Using optB88-vdW in CP2K, we search for the strain along [001] under uniaxial stress at which GaAlN2 (P4/mmm) has a mean nearest-neighbour distance of 2.033 Å, to within 0.003 Å. Calculations are available only at -3, -2, -1 and 0 %.

A first run at 0 % returns 2.091 Å.
The value so far is too high. Since stretching a crystal usually moves its atoms apart, the next run used -1 %, which gave 2.075 Å.
From the last two runs, a linear estimate puts the target at about -3.6 %. The closest available setting is -3 %, which gives 2.033 Å.
This result lies within the tolerance, which ends the search after three runs.